Of 9 crystals that contain aluminium, one was sought with a shear modulus of 19 GPa, within 4 GPa. The shear modulus was calculated candidate by candidate, using MACE-MPA-0+D3(BJ) in MACE 0.3.16.

Values of mean nearest-neighbour distance from earlier calculations, one per candidate:

\begin{tabular}{lr}
\hline
candidate & mean nearest-neighbour distance (Å) \\
\hline
Al6Ga2Te3Se5 (Pm) & 2.493 \\
Li2AlGaO4 (Pc) & 1.847 \\
LaAlAg2O4 (C2/m) & 2.033 \\
Al8Te2Se3S3 (P3m1) & 2.449 \\
GaAlSb2 (Pmn2\_1) & 2.650 \\
AlGaIn2Te4 (P3m1) & 2.695 \\
Al5SbAs2P2 (R3m) & 2.409 \\
Al3InO6 (Pc) & 1.903 \\
LaYAl2O6 (P4/mmm) & 2.022 \\
\hline
\end{tabular}

The next candidate was chosen using earlier results for crystals that contain aluminium, in which a larger mean nearest-neighbour distance mostly came with a lower shear modulus.

A first calculation on LaAlAg2O4 gave a shear modulus of 36 GPa.

Result too high. Moved to a larger mean nearest-neighbour distance with Al5SbAs2P2 (2.409 Å): 34 GPa.

The last result was above the target. Next was Al6Ga2Te3Se5, chosen for its larger mean nearest-neighbour distance of 2.493 Å, and it gave 18 GPa.

Its result lay within the tolerance, so this was the crystal looked for. The search ended after three runs.